## RhRu11 (Amm2): choosing the biaxial strain in the (010) plane to reach a given density of states near the Fermi level

This section determines the biaxial strain in the (010) plane at which RhRu11 (Amm2) has a density of states near the Fermi level of 0.88 states/eV per atom, to within 0.01 states/eV per atom, using PBEsol calculations in the unnamed code. Only a fixed set of settings could be run, namely -2.4, -1.2, 0, +1.2 and +2.4 %.

A first run at −1.2 % resulted in 0.80 states/eV per atom.

The value was too low. Since one run alone does not indicate the direction, a second run followed at 0 %, giving 0.82 states/eV per atom.

A straight line through the last two runs reaches the target at about +3.6 %. The nearest available setting is +2.4 %, and it gave 0.88 states/eV per atom.

This is within the tolerance, so the search ended there after three runs.

The table below collects each of these runs in chronological order.

```
strain (%)  DOS within 0.4 eV of the Fermi level (states/eV per atom)
−1.2                                                             0.80
0                                                                0.82
2.4                                                              0.88
```